**Locating a given band gap among crystals of space group C2/m**

The question addressed was which of 16 crystals of space group C2/m would have a band gap of 0.405 eV with a tolerance of 0.100 eV. Calculations with PBEsol in GPAW were performed on one candidate at a time. These calculations were performed on structures relaxed in advance with PBE. The table below gives the known mean atomic mass of each candidate.

| candidate | mean atomic mass (u) |
|---|---|
| Sc2InN3 | 41.1 |
| GeBiSbTe4 | 130.5 |
| LaYRu4Sb4 | 111.9 |
| Al5Ag | 40.5 |
| Sr2ScTaO6 | 49.7 |
| Sc3AlGa2N6 | 32.1 |
| Si3GeO8 | 23.7 |
| Y2Si2O7 | 31.5 |
| Sr2InSbN4 | 58.5 |
| TiSi3O8 | 21.7 |
| ZrHfSn2Se8 | 94.9 |
| Si3SnO8 | 27.6 |
| Sr2SnPbO6 | 59.7 |
| NaFeO2 | 27.7 |
| GeSn3O8 | 46.4 |
| Li2Au3F6 | 65.3 |

In earlier results for crystals of space group C2/m, crystals whose mean atomic mass was higher mostly had a smaller band gap. Candidates were chosen with this in mind. Sc2InN3 was calculated first, and its band gap was found to be 1.133 eV. Being too high, the result led to the choice of Sr2InSbN4, a crystal with a higher mean atomic mass of 58.5 u, which yielded 0.405 eV. This crystal matched the target of 0.405 eV, and the search ended after two runs.